# Finding a specified substitution energy among silicon-doped crystals

We look for a crystal among 9 silicon-doped crystals whose substitution energy is 0.738 eV, to within 0.100 eV. Each candidate is calculated separately with PET-OMAD-S, using UPET 0.3.1.

We begin from values obtained in earlier calculations. The change in volume per atom of each candidate is shown below.

| candidate | crystal structure | defect | change in volume (%) |
|---|---|---|---|
| Al2Ga5Sb7 | Imm2 | Si-doped, cell of 28 atoms | −0.3 |
| Al2O3 | C2/m | Si-doped, cell of 30 atoms | −1.0 |
| Ta2GaC | P6_3/mmc | Si-doped, cell of 32 atoms | 3.2 |
| Hf2Ti2CN3 | P4/mmm | Si-doped, cell of 32 atoms | 3.5 |
| LuNiBi | I-4m2 | Si-doped, −1% biaxial strain in the (001) plane, cell of 24 atoms | −1.2 |
| YAl2Ge2 | P-3m1 | Si-doped, cell of 30 atoms | −0.3 |
| In5As3P2 | R3m | Si-doped, cell of 30 atoms | 0.6 |
| AlRu | CsCl type | Si-doped, cell of 32 atoms | −0.6 |
| Sb | R-3m | Si-doped, +1.5% biaxial strain in the (0001) plane, cell of 32 atoms | −1.0 |

To guide the choice, we rely on a trend seen in earlier results for silicon-doped crystals: where the change in volume per atom is larger, the substitution energy is mostly higher as well.

The first candidate is Si-doped AlRu. Its substitution energy comes out as −0.647 eV. That is too low, so a crystal with a larger change in volume per atom is next: Si-doped In5As3P2, with a change in volume per atom of 0.6 %. It gives 1.342 eV. We are above the target and go to a smaller change in volume per atom: the calculation for Si-doped Al2Ga5Sb7, with a change in volume per atom of −0.3 %, yields 0.768 eV. This crystal is therefore the one we were looking for, and the search ends after three runs.